The question here is which of 14 crystals that contain antimony has a volume per atom of 31.46 Å³, within 0.70 Å³. The volume per atom was calculated with MACE-MPA-0+D3(BJ) in MACE, for one candidate at a time. Before the search, the mean atomic mass of each candidate was already available. It is listed below.

| candidate | structure | mean atomic mass (u) |
|---|---|---|
| BiSbTe3 | C2/m | 143 |
| AgBiSbI | R3m | 141 |
| Ba2BiSbO6 | Fm-3m | 70 |
| Cs2BiSbO4 | C2 | 83 |
| AlGa5Sb4As2 | C2 | 84 |
| Al2Ga2InSb5 | R3m | 92 |
| Sb2TeSeS | R3m | 96 |
| YSbO4 | P2/c | 46 |
| Bi2Sb2TeSe3S2 | Pm | 109 |
| Ga2In2Sb3As | Pmm2 | 101 |
| BiSb3Te6 | R3m | 134 |
| BiSbTe2S | R3m | 124 |
| In3Sb3Te4SeS4 | Cm | 95 |
| BaSrSb4O12 | P2/m | 50 |

Earlier results for crystals that contain antimony show that those with a higher mean atomic mass mostly have a larger volume per atom. We use this to guide the choice of candidates. The search begins with Sb2TeSeS. Its volume per atom is 26.62 Å³. The result falls short of the target, which points to a crystal with a higher mean atomic mass. For Bi2Sb2TeSe3S2, with 109 u, the value is 27.62 Å³. The value lies below the target. A crystal with a higher mean atomic mass is therefore next: BiSb3Te6, whose mean atomic mass is 134 u. It gives 32.12 Å³. The search is complete: this is the crystal being looked for.